### W3Se4O5 (Amm2): lattice parameter b controlled by pressure

Target: a lattice parameter b of 7.544 Å ± 0.002 Å for W3Se4O5 (Amm2). Setting varied: pressure. Method: rev-vdW-DF2, run in VASP 6.6.1. The accessible settings are limited to 0, 0.5, 1, 1.5 and 2 GPa.

At 0 GPa the first run gives 7.578 Å.

So far the value is too high, and pressure usually shortens the lattice parameters. Hence the next run uses 1 GPa. Result: 7.557 Å.

The last two runs give a linear estimate of about 1.62 GPa. At 1.5 GPa, the nearest available setting, the result is 7.548 Å.

Since the last step fell short, the search goes on to 2 GPa, which gives 7.538 Å.

The target 7.544 Å lies between the results of the neighbouring settings 1.5 GPa and 2 GPa, yet both miss the tolerance. Closest: 1.5 GPa, giving 7.548 Å. Linear interpolation puts the target at about 1.70 GPa.